**Locating a required elastic constant C11 among crystals of space group P4/mmm**

Exercise: which of 13 crystals of space group P4/mmm has an elastic constant C11 of 200.7 GPa, within 10.0 GPa? The elastic constant C11 is calculated with MACE-MPA-0 in MACE, one candidate at a time. Below, volume per atom for each candidate, taken from earlier calculations.

<table>
<tr><th>candidate</th><th>volume per atom (Å³)</th></tr>
<tr><td>La2Ti2SeO5</td><td>14.7</td></tr>
<tr><td>Al2GaCo3</td><td>11.7</td></tr>
<tr><td>GeSnSeS</td><td>24.0</td></tr>
<tr><td>MgCdO2</td><td>12.0</td></tr>
<tr><td>TaCrN2</td><td>9.8</td></tr>
<tr><td>Al2CuIr</td><td>13.4</td></tr>
<tr><td>LaMg2Mn</td><td>23.5</td></tr>
<tr><td>HfTaC2</td><td>11.8</td></tr>
<tr><td>NbCo2Cu</td><td>13.0</td></tr>
<tr><td>TiGa</td><td>15.7</td></tr>
<tr><td>Co3NiRu4</td><td>12.5</td></tr>
<tr><td>Ba2Hf3PbO9</td><td>14.7</td></tr>
<tr><td>NbCo2Ru</td><td>13.1</td></tr>
</table>

Earlier results for crystals of space group P4/mmm show volume per atom and elastic constant C11 mostly moving in opposite directions: a larger volume per atom, a lower elastic constant C11. The next candidate is chosen accordingly.

First, Al2CuIr. Its elastic constant C11 comes out as 223.7 GPa.

Too high, so the next pick has a larger volume per atom: La2Ti2SeO5, 14.7 Å³, giving 266.1 GPa.

Against the rule of thumb, La2Ti2SeO5 lands further from the target. Clearly volume per atom alone does not decide, and we continue. To bring the value down, we choose a larger volume per atom. TiGa has 15.7 Å³ and gives 208.0 GPa.

Its value matches 200.7 GPa within the tolerance, so this is the crystal looked for.